## Volume per atom of Hf2SiN4 (spinel) as a function of biaxial strain in the (111) plane

Calculations with PET-MAD-S 1.6 in UPET were used to determine the biaxial strain in the (111) plane at which the volume per atom of Hf2SiN4 (spinel) reaches 11.380 Å³, within 0.030 Å³. No settings other than 0, +1, +2 and +3 % were considered in the calculations.

At +3 %, the first run yields 11.896 Å³. The next run used +2 %, which gave 11.724 Å³. This setting was chosen on the side indicated by physics, since stretching a crystal usually gives it more volume and the preceding value was too high. The last two runs, joined by a straight line, place the target at about 0.0 %. At 0 %, the nearest setting available, 11.382 Å³ is obtained. The deviation from the target is within the tolerance. The search was therefore closed.